### Finding the biaxial strain in the (001) plane that gives Cu3Ag3Sn2 (Pm) a chosen mean nearest-neighbour distance

The goal is to find the biaxial strain in the (001) plane that gives Cu3Ag3Sn2 (Pm) a mean nearest-neighbour distance of 2.6953 Å, within 0.0002 Å. Calculations with PBEsol in VASP 6.6.1 are used for this. Runs are possible only at the following settings: 0, +0.8, +1.6 and +2.4 %.

The first calculation is at 0 %. The result is 2.6860 Å. So far the result is too low. Since stretching a crystal usually moves its atoms apart, the next setting should be +0.8 %. The run with +0.8 % gives 2.6907 Å. The last two runs define a straight line. This line reaches the target at roughly +1.58 %. The run at the nearest setting, +1.6 %, gives 2.6952 Å. This value is close enough to 2.6953 Å. No further runs are needed.